The question is at which pressure the lattice parameter a of Al8TeSe3O8 (C2/m) reaches 10.119 Å, within 0.010 Å. We answer it with PET-OMAD-S calculations in UPET. The set of possible runs is limited to 0, 2.5, 5 and 7.5 GPa.

Our first setting is 5 GPa, and it gives 9.989 Å. The value so far is too low. We know that pressure usually shortens the lattice parameters, so the next setting should lie on the side that corrects this. That points to 2.5 GPa, which gives 10.053 Å. Using a straight line through the two latest runs, we'd expect the target at about -0.1 GPa. We run the nearest setting, 0 GPa, and get 10.122 Å. Since this is within the tolerance of the target value, there is no need for another run.